**Selection among crystals that contain gallium by band gap**

Among 9 crystals that contain gallium, a crystal is sought whose band gap is 1.4 eV ± 0.1 eV. Candidates are calculated one by one with PBEsol in GPAW. The geometries were taken from a prior relaxation with r2SCAN.

Values of mean atomic mass, already known for all candidates, are as follows.

```json
[
  {"candidate": "Al2GaAsP2", "structure": "I-4m2", "mean atomic mass (u)": 43.4},
  {"candidate": "Al3Ga5C6", "structure": "Pm", "mean atomic mass (u)": 35.8},
  {"candidate": "GaPt", "structure": "P2_13", "mean atomic mass (u)": 132.4},
  {"candidate": "GaMo", "structure": "Cmcm", "mean atomic mass (u)": 82.8},
  {"candidate": "Ga5In3C6", "structure": "Pm", "mean atomic mass (u)": 54.7},
  {"candidate": "AlGaIn2As4", "structure": "Cm", "mean atomic mass (u)": 78.3},
  {"candidate": "GaAlAs2", "structure": "P3m1", "mean atomic mass (u)": 61.6},
  {"candidate": "Al2Ga4As5P", "structure": "P1", "mean atomic mass (u)": 61.5},
  {"candidate": "AlGa2P3", "structure": "Cc", "mean atomic mass (u)": 43.2}
]
```

Among crystals that contain gallium, a higher mean atomic mass has in earlier results mostly gone with a smaller band gap. The choice of candidates follows this rule.

Al2Ga4As5P is calculated first. Its band gap is 1.1 eV.

The result falls short of the target. The next candidate has a lower mean atomic mass: AlGa2P3 (43.2 u), giving 1.6 eV.

From a straight line through the two latest results, the mean atomic mass sought is about 50.5 u, so Ga5In3C6, whose mean atomic mass of 54.7 u is nearest among those remaining, is calculated next. It gives 0.0 eV.

A linear estimate gives about 44.6 u for the mean atomic mass required. Among the candidates not yet calculated, Al2GaAsP2 is closest at 43.4 u. Its result is 1.4 eV.

This is the crystal sought. The search is complete after four runs.